**Searching crystals of space group Cmmm that contain oxygen for a chosen density**

One by one, 13 crystals of space group Cmmm that contain oxygen can be calculated with WC in GPAW 26.7.0. The question is which of them has a density of 4.08 g/cm³, within 0.20 g/cm³.

We already have the mean atomic mass of each crystal, as listed here.

| candidate | mean atomic mass (u) |
|---|---|
| SnSiO4 | 35 |
| ScPO4 | 23 |
| LuTaO4 | 70 |
| TaAlO4 | 45 |
| Ta2O5 | 63 |
| ScSbO4 | 38 |
| HfSiO4 | 45 |
| ZrSiO4 | 31 |
| HfSnO4 | 60 |
| ScAsO4 | 31 |
| ScTaO4 | 48 |
| TiSiO4 | 23 |
| SiGeO4 | 27 |

Among crystals of space group Cmmm that contain oxygen, a higher mean atomic mass has mostly gone with a higher density in earlier results, and the search uses this to pick candidates.

For HfSiO4, the first candidate, the result is 7.32 g/cm³.

Since the result is too high, the search turns to ScPO4, whose mean atomic mass is lower at 23 u. Its result is 4.05 g/cm³.

The value lies within the tolerance, which makes this crystal the answer to the search.